Which of 10 crystals of space group P6_3/mmc has a maximum zone-centre phonon frequency without LO shift of 725 cm⁻¹, within 20 cm⁻¹? We calculate the maximum zone-centre phonon frequency without LO shift one candidate at a time with optB88-vdW in CP2K. Earlier calculations supply the mean nearest-neighbour distance for all candidates. We list them in the table below.

| candidate | mean nearest-neighbour distance (Å) |
|---|---|
| Ge | 2.50 |
| TaS2 | 2.48 |
| ReTe2 | 2.74 |
| MoS2 | 2.43 |
| BN | 1.45 |
| K3Sb | 3.52 |
| WTe2 | 2.77 |
| WSe2 | 2.56 |
| AlAuO2 | 1.99 |
| WO2 | 2.05 |

Earlier results for crystals of space group P6_3/mmc show that those with a larger mean nearest-neighbour distance mostly have a lower maximum zone-centre phonon frequency without LO shift. We use this to guide the choice.

First we compute K3Sb and find a maximum zone-centre phonon frequency without LO shift of 134 cm⁻¹. Since the value is too low, we choose WSe2, with a smaller mean nearest-neighbour distance of 2.56 Å, and obtain 296 cm⁻¹. That is too low, so we take a crystal with a smaller mean nearest-neighbour distance: AlAuO2, with 1.99 Å. It gives 762 cm⁻¹. A linear estimate from the last two results suggests a mean nearest-neighbour distance of roughly 2.04 Å. The closest remaining candidate is WO2 (2.05 Å), which yields 715 cm⁻¹. With this the target 725 cm⁻¹ is reached, and this crystal is our answer. The search uses four runs.